The task is to find the biaxial strain in the (0001) plane at which TaNbAg2O6 (R3) has a band gap of 1.349 eV. A deviation of 0.020 eV is allowed. Each run uses PBEsol in GPAW. Settings in between cannot be run. The allowed settings are -2, -1, 0, +1 and +2 %.

At 0 %, the first run gives 1.590 eV.

The result is above the target. We do not yet know the direction. A second run at -2 % gives 1.337 eV.

This result matches 1.349 eV within the tolerance. So the search is complete.

To hit exactly 1.349 eV, the setting would be about -1.91 %. This follows from interpolation between the runs.